This search fixes the biaxial strain in the (0001) plane for which LiRhO2 (R-3m) reaches a density of 6.46 g/cm³, give or take 0.01 g/cm³. Calculations: PET-OMAD-S, UPET 0.3.1. The only settings we can calculate are -3, -2, -1 and 0 %.

First run at 0 %: 6.32 g/cm³.

We know that stretching a crystal usually lowers its density. With the value too low, the next setting is −2 %, and it returns 6.46 g/cm³.

That lies close enough to 6.46 g/cm³, and the search ends after two runs.